The aim here is to find the pressure at which the lattice parameter a of GaAlP2 (R3m) reaches 3.86 Å within 0.01 Å, using r2SCAN calculations in GPAW 26.7.0. Runs are available at 0, 1.5, 3 and 6 GPa and at no other settings, which means the setting in question can only be one of these.

The search begins at 6 GPa, where the result is 3.80 Å. It is known that pressure usually shortens the lattice parameters. With the current value too low, this pointed the search toward 1.5 GPa, and the run there gave 3.86 Å. Since the value is within the tolerance, the search ends at this run, having used two runs in total.